Finding the biaxial strain in the (001) plane that gives Sc3AlN4 (I4/mmm) the elastic constant C11 I want

The aim is to locate the biaxial strain in the (001) plane for which the elastic constant C11 of Sc3AlN4 (I4/mmm) comes to 374.64 GPa within 5.00 GPa, using PBEsol in Quantum ESPRESSO. The calculations can only be done at -1, -0.5, 0, +0.5 and +1 %, not at values in between.

At −0.5 %, the first result is 432.78 GPa. That is higher than wanted. To find out in which direction to move, a second run was done at 0 %, with the result 408.00 GPa. From a straight line through the last two runs, the target should be met at around +0.67 %. The closest setting is +0.5 %, and it gives 384.41 GPa. The change was in the right direction, though not enough of it, so the next run continues to +1 %. The result is 361.89 GPa. The target of 374.64 GPa lies between the results for +0.5 % and +1 %, which are neighbouring settings, but neither result is within the tolerance. The closest is +0.5 % at 384.41 GPa, and a straight line between the two results would reach the target at about +0.72 %.